The target is a longitudinal speed of sound of 6.74 km/s, within 0.06 km/s, among 10 crystals of four elements. Each candidate's longitudinal speed of sound is calculated in turn with MACE-MPA-0 in MACE. Below is the mean nearest-neighbour distance of each candidate, taken from earlier calculations.

```
candidate            mean nearest-neighbour distance (Å)
TiCr2WC2 (P4mm)                                     1.97
Mg2ZnHgS4 (I-42m)                                   2.42
Ta2WSi4Ge2 (C2)                                     2.58
Cs2NbSbO6 (Fm-3m)                                   2.25
HfGeSn2O8 (Immm)                                    1.99
TaNbCo8Mo2 (P3m1)                                   2.47
Ca2TaAlO6 (P4/mmm)                                  2.05
Ta3Co5Rh2Ru2 (Pmm2)                                 2.65
Ta2NbCo12Mo (Imm2)                                  2.49
Ca10ZnCdO12 (C2/m)                                  2.36
```

The choice of candidates rests on earlier results for crystals of four elements: those with a larger mean nearest-neighbour distance mostly have a lower longitudinal speed of sound.

TaNbCo8Mo2 comes first. The calculation gives 5.68 km/s. That is too low, so the next candidate has a smaller mean nearest-neighbour distance: Cs2NbSbO6, at 2.25 Å. It gives 6.28 km/s. The linear estimate from the last two results is a mean nearest-neighbour distance of about 2.08 Å. The closest remaining candidate is Ca2TaAlO6, at 2.05 Å, giving 7.61 km/s. The search is done and did not find the crystal. Judging from the rule and the three runs made, it should have a mean nearest-neighbour distance between 2.05 Å and 2.25 Å, and none of the candidates not yet tried lies between those values. Of what was computed, Cs2NbSbO6 came closest at 6.28 km/s.